Among 12 crystals that contain niobium, which one has a density of 4.628 g/cm³, within 0.100 g/cm³? rev-vdW-DF2 calculations in VASP are run for one candidate at a time. For every candidate, the mean atomic mass is already known. It is listed below.

```json
[
  {"candidate": "Nb2SeS3 (P3m1)", "mean atomic mass (u)": 60},
  {"candidate": "NbSe2 (P-6m2)", "mean atomic mass (u)": 84},
  {"candidate": "HfNb2Te6 (P-31m)", "mean atomic mass (u)": 126},
  {"candidate": "TaNbS4 (Pm)", "mean atomic mass (u)": 67},
  {"candidate": "Nb3Cu (Cmmm)", "mean atomic mass (u)": 86},
  {"candidate": "NbSnTe4 (P-6m2)", "mean atomic mass (u)": 120},
  {"candidate": "Ti2NbVSi8 (C222)", "mean atomic mass (u)": 39},
  {"candidate": "Nb4TeSe4S3 (Cm)", "mean atomic mass (u)": 76},
  {"candidate": "NbGe2Sb (P3m1)", "mean atomic mass (u)": 90},
  {"candidate": "NbW3Se8 (Pmm2)", "mean atomic mass (u)": 106},
  {"candidate": "NbSeS (R-3m)", "mean atomic mass (u)": 68},
  {"candidate": "Nb2WMoS8 (Pmm2)", "mean atomic mass (u)": 60}
]
```

Trend for crystals that contain niobium: higher mean atomic mass, mostly higher density. Used to guide the search. The search starts with Nb2WMoS8. The result is 5.382 g/cm³. This is too high. The next candidate is Ti2NbVSi8, whose mean atomic mass is lower, at 39 u. It gives 4.627 g/cm³. That matches 4.628 g/cm³. Search done after two runs.